**A screen of crystals that contain strontium by cohesive energy**

Which of 9 crystals that contain strontium has a cohesive energy of 5.465 eV/atom, within 0.040 eV/atom? The cohesive energy is calculated with AFQMC in the unnamed plane-wave code, one candidate at a time. All structures were first relaxed with r2SCAN. Only then were the listed properties calculated, with a different method. Each candidate's mean atomic mass is known from the start and appears in the following table.

```
candidate         mean atomic mass (u)
SrMg2O3 (Immm)                   30.70
SrO (NiAs type)                  51.81
Sr2SiO4 (I4/mmm)                 38.19
Sr3PbO4 (Pm-3m)                  66.76
SrCa2O3 (Immm)                   35.96
SrMgC4 (Cmmm)                    26.66
SrPbO2 (P4/mmm)                  81.70
SrO2 (I4/mmm)                    39.87
SrBiAsO6 (P312)                  51.95
```

Within crystals that contain strontium, the cohesive energy has mostly been lower where the mean atomic mass is higher, according to earlier results. This rule, limited to crystals that contain strontium, steers the choice of candidates.

1. The search starts with SrCa2O3, which gives 5.182 eV/atom.
2. The value is too low. A lower mean atomic mass should help, so SrMgC4 (26.66 u) is next. Its result is 5.455 eV/atom.

With this result the search is complete, and this is the crystal that was looked for.